The biaxial strain in the (11-20) plane at which the density of AgInTe2 (R3m) reaches 7.47 g/cm³, within 0.01 g/cm³, was determined by calculations with PBEsol in VASP 6.6.1. No runs can be made at settings other than -2.4, -1.6, -0.8 and 0 %.

The first run, at -2.4 %, gave 7.59 g/cm³.

So far the value is too high. The next setting, -1.6 %, was picked on the side indicated by the fact that stretching a crystal usually lowers its density, and it gave 7.55 g/cm³.

A straight line through the last two runs reaches the target at about 0.00 %. The nearest available setting, 0 %, was run next and gave 7.46 g/cm³.

With this result the target of 7.47 g/cm³ is reached within the tolerance, and the search was ended after three runs.